For Ba2ZrTiO6 (Fm-3m), the biaxial strain in the (110) plane is varied until the mean nearest-neighbour distance equals 2.1537 Å within 0.0008 Å. Each run uses LDA+U+SOC in the unnamed code. The available settings are restricted to -1.6, -0.8, 0, +0.8 and +1.6 %.

The search starts at -0.8 %, which gives 2.1421 Å.
0 % is chosen next because the value so far is too low and stretching a crystal usually moves its atoms apart. It gives 2.1542 Å.
With this result inside the tolerance of the target, the search is complete.
Interpolation between the runs places an exact value of 2.1537 Å at about -0.033 %.